Here the question is which of 10 films that contain aluminium reaches a band gap of 3.7 eV, within 0.1 eV. We answer it by calculating one candidate after another with PBEsol in VASP.

The table below collects the mean nearest-neighbour distance of every candidate, taken from earlier calculations.

| candidate | crystal structure | film | mean nearest-neighbour distance (Å) |
|---|---|---|---|
| AlSb(10-10) | wurtzite | 11.3 Å | 2.64 |
| Al3Cu2Ag(100) | C2 | 4.5 Å | 2.61 |
| SrAl4(100) | – | 9 Å, Sr at the surface | 2.79 |
| ScTaAlGa(110) | – | 7 Å, Al at the surface | 2.72 |
| ScAlO3(11-20) | R3m | 6.4 Å | 1.87 |
| Y2AlInN4(11-20) | P3m1 | 3.6 Å | 1.99 |
| AlIn2Sb2As(11-20) | P3m1 | 4.4 Å | 2.62 |
| TiAl(110) | P4/mmm | 7.9 Å | 2.76 |
| Al2GaInS6(010) | Cm | 7.4 Å | 2.25 |
| TiAlN2(11-20) | P3m1 | 7.9 Å | 1.87 |

The search draws on a trend among films that contain aluminium: in earlier results, those with a larger mean nearest-neighbour distance mostly show a smaller band gap.

1. For the first candidate, SrAl4(100), the calculation gives 0.0 eV.
2. The value lies below the target, and ScAlO3(11-20), with a smaller mean nearest-neighbour distance of 1.87 Å, comes next. The calculation yields 3.7 eV.

With this result, the search has found the crystal it looks for.